Among 14 crystals of space group P3m1, one with an effective hole mass of 0.178 mₑ within 0.040 mₑ is sought. r2SCAN calculations in VASP, one candidate at a time. Each candidate's band gap is already known from earlier calculations:

```
candidate   band gap (eV)
BaTiS3              0.905
AlB2As2P            1.021
Mg4Hg2SeS5          0.745
BaTiSe3             0.656
Cd8TeSe4S3          1.171
AlInSbP             0.430
GaB2SbP2            0.432
MgInBiH6            0.694
BaTiO3              2.383
LaGdO3              4.221
Ge5SnTeSe5          0.435
MgHgTe2             0.608
CsKSn2P2            0.982
Zn4CdS5             1.949
```

Earlier results for crystals of space group P3m1 show that a larger band gap mostly goes with a larger effective hole mass. This guides the choice of candidates. LaGdO3 first. Its effective hole mass comes out as 1.281 mₑ. The result is too high, which points to a smaller band gap. The next candidate is therefore BaTiO3, with a band gap of 2.383 eV, and it gives 3.435 mₑ. The result for BaTiO3 runs against the rule of thumb, showing that more than band gap matters. The search continues. To lower the result, a candidate with a smaller band gap is selected, namely AlInSbP (0.430 eV). It yields 0.211 mₑ. Close enough to 0.178 mₑ, so this is the crystal sought.